On the choice of biaxial strain in the (001) plane for a given volume per atom of SrCaCu2O4 (P4/mmm)

This search seeks the biaxial strain in the (001) plane for which SrCaCu2O4 (P4/mmm) has a volume per atom of 12.27 Å³, with a tolerance of 0.01 Å³. Each run is a PBEsol calculation performed in Quantum ESPRESSO 7.5. Within this study, a crystal can be evaluated at -0.5, 0, +0.5 and +1 % only.

The first run, at 0 %, gives 12.19 Å³. The result up to this point is too low. Given that stretching a crystal usually gives it more volume, the setting +1 % is examined next. It gives 12.38 Å³.

A linear estimate from the last two runs places the target near +0.42 %. The closest setting available is +0.5 %, which yields 12.28 Å³. This agrees with the target of 12.27 Å³ within the tolerance, and the search ends after three runs.